At which biaxial strain in the (0001) plane does the minimum direct gap of CdCl2 (R-3m) attain 3.13 eV, within a tolerance of 0.02 eV? This question is addressed by LDA (VWN) calculations in FLEUR MaX-R8.1. The crystal structures were relaxed beforehand with PBE+D3(BJ). The available runs are restricted to settings of -1, 0, +1 and +2 %.

The search starts at 0 % and returns 3.30 eV. Because the value is too high and one run alone does not reveal which way to proceed, a second calculation at +1 % is carried out. It returns 3.18 eV. The change was in the correct direction yet insufficient. Continuing to +2 % yields 3.06 eV. With the target of 3.13 eV falling between the results for +1 % and +2 %, and no further setting available between them, the search ends without a result inside the tolerance. The nearest value, 3.18 eV, is obtained for +1 %. By linear interpolation, the target would correspond to approximately +1.4 %.